In this exercise, the share of Se replaced by S is varied until the longitudinal speed of sound of BeSe (zinc blende) lies within 0.10 km/s of 6.80 km/s. The longitudinal speed of sound is calculated with PET-OMAD-S in UPET 0.3.1. The settings that can be run are 0, 25, 50, 75 and 100 %, and nothing in between.

The search begins at 0 %, which gives 5.77 km/s. Since the starting setting was an extreme one and its result came out too low, the search can only move in one direction. Trying 25 % gives 6.22 km/s. The last two runs, joined by a straight line, point to about 57 %. At 50 %, the nearest setting available, the result is 6.78 km/s. This result lies within the tolerance, and the search ends here.

To summarise, the next table shows all of these runs in the order they were performed.

| share replaced (%) | longitudinal speed of sound (km/s) |
|---|---|
| 0 | 5.77 |
| 25 | 6.22 |
| 50 | 6.78 |